We sought to identify which of 13 crystals that contain calcium has a band gap of 4.29 eV, to within 0.10 eV, by calculating the band gap of one candidate at a time with HSE06@PBE in GPAW 26.7.0. All calculations were carried out on structures relaxed beforehand with PBEsol. The mean atomic mass of every candidate is known in advance and is given in the following table.

| candidate | structure | mean atomic mass (u) |
|---|---|---|
| Ca6HfO8 | Fm-3m | 36.46 |
| Ca2In2O5 | Ima2 | 43.31 |
| BaCaGa4O8 | Imm2 | 41.74 |
| Ca2TeO5 | C2/c | 35.97 |
| BaCa2S3 | P-3m1 | 52.28 |
| CaTe | rock salt | 83.84 |
| Ca2YInSe5 | Cmc2_1 | 75.42 |
| CaBe2Sb2 | P-3m1 | 60.32 |
| SrCaSn2O6 | Amm2 | 46.11 |
| Ca3PCl3 | Pm-3m | 36.79 |
| Ca6SbPN2 | P4/mmm | 42.12 |
| CaSnO2 | P4mm | 47.70 |
| Ca4Bi2O | I4/mmm | 84.90 |

Earlier data for crystals that contain calcium suggest that the mean atomic mass and the band gap vary in opposite directions: where the mean atomic mass is higher, the band gap is mostly smaller. The choice of candidates followed this pattern.

The initial candidate was Ca4Bi2O, whose band gap came out at 1.58 eV.

Since the value was too low, CaSnO2 was calculated next, its mean atomic mass of 47.70 u being lower. The result was 2.43 eV.

To raise the value, a candidate with a lower mean atomic mass was selected. Ca2TeO5, with 35.97 u, gave 4.27 eV.

As the value lies within the tolerance, this is the crystal sought, found after three runs.